The task is to find, among 15 crystals that contain strontium, one with a formation energy of −0.9353 eV/atom, to within 0.1000 eV/atom. Each candidate needs its own r2SCAN calculation in VASP 6.6.1. Previous calculations supply the volume per atom of all candidates, listed below.

```
candidate   structure  volume per atom (Å³)
Sr3HfNb2O9     P4/mmm                 13.40
Sr3SiS           Imma                 34.29
SrTiO3       P6_3/mmc                 12.40
Sr2ZrHfO6       Fm-3m                 14.07
NaSrInHg       P4/mmm                 29.07
Sr2HfTiO6        C2/m                 12.78
BaSrScBiO6         R3                 14.39
SrSi2            R-3m                 24.17
BaSrTa2O6      P4/mmm                 13.45
SrCaNb2O6        Imm2                 12.75
SrInSn       P6_3/mmc                 31.62
BaSr2Ge3O9     P4/mmm                 11.38
SrTiGa2O6         R32                 11.03
SrCaHf2O6       I-42m                 13.19
KSrZrNbO6      P4/nmm                 13.60
```

Earlier results for crystals that contain strontium show that a larger volume per atom mostly goes with a higher formation energy. We use this to choose the next candidate.

The search begins with SrTiO3. The calculation yields a formation energy of −3.4505 eV/atom. Since the value falls short of the target, NaSrInHg comes next, with a larger volume per atom of 29.07 Å³. It gives −0.3703 eV/atom. Joining the last two results by a straight line, you expect the target at a volume per atom of about 26.01 Å³. You pick SrSi2, at 24.17 Å³, and get −0.4032 eV/atom. Since the value exceeds the target, BaSrScBiO6 comes next, with a smaller volume per atom of 14.39 Å³. It gives −2.6968 eV/atom. After four runs, the search stops. The results and the search rule put the volume per atom of the wanted crystal between 14.39 Å³ and 24.17 Å³. No untried candidate falls in this window, so the search returns no crystal. Of all results, SrSi2 comes closest, with −0.4032 eV/atom.